## Finding a wanted density of states near the Fermi level among crystals that contain palladium

Using PBEsol in VASP 6.6.1, I calculate the density of states near the Fermi level of one candidate at a time until one of 12 crystals that contain palladium reaches 1.60 states/eV per atom, within 0.06 states/eV per atom.

The following table lists the volume per atom for every candidate, as known from earlier calculations.

```
candidate   structure  volume per atom (Å³)
ZrAlPd2       Heusler                 16.27
InNiPd2         F-43m                 14.74
Ni2Pd            C2/c                 11.90
GaPd            P2_13                 14.53
TaPd2            Immm                 15.27
PdPtSi          P-62m                 14.19
FeNi4Pd2Pt       P4mm                 12.26
PdIrGe2        Pmc2_1                 15.61
Mn2FePd4Pt       Pmm2                 14.07
LiMgPdSn        F-43m                 16.60
Ni3Pd           Fm-3m                 11.62
FeCo2Pd2          R3m                 12.46
```

Among crystals that contain palladium, a larger volume per atom mostly goes with a lower density of states near the Fermi level, as earlier results show. This tells me which candidate to try.

My first calculation is for LiMgPdSn, and it gives 0.27 states/eV per atom. The value falls short of the target, so I move to FeNi4Pd2Pt, whose volume per atom of 12.26 Å³ is smaller. The calculation gives 1.25 states/eV per atom. To bring the value up, I go to a crystal with a smaller volume per atom: Ni3Pd (11.62 Å³). It gives 1.61 states/eV per atom. This crystal meets the requirement, so no further candidates need to be checked.